# Finding the thickness of a film with (100) faces that gives GeO2 (rutile) a target electron affinity

This search looks for the thickness of a film with (100) faces at which GeO2 (rutile) reaches an electron affinity of 5.974 eV, within 0.020 eV. I ran the calculations with HSE06@PBE in GPAW. Before these calculations, I relaxed all structures with PBEsol. The available settings are limited to 4.4, 8.9, 13.3 and 17.7 Å, and I have no runs at any other value.

At 4.4 Å, the first result was 5.631 eV. I started at the end of the available range and got a value that was too low. That leaves only the settings on one side, and I continued with 8.9 Å, which gave 5.865 eV. The value moved the right way, but not enough. The next run, at 17.7 Å, gave 6.056 eV. With the target between 8.9 Å and 17.7 Å, the next run was at 13.3 Å. The result was 5.982 eV. The result lies within the tolerance of the target, so no further runs are needed.